The task is to find the share of Ge replaced by Si at which NbCoGe (half-Heusler) has a density of 7.667 g/cm³, to within 0.070 g/cm³. The calculations use HSE06 in VASP. Our choice is restricted to 0, 25, 50, 75 and 100 %, because these are the only settings at which a run can be done.

We begin with 0 %, which gives 8.330 g/cm³. With the first run at one end of the range giving too high a value, the search can only continue toward the other end. The next step is 50 %, which yields 7.657 g/cm³. Since this lies within the tolerance, we stop here.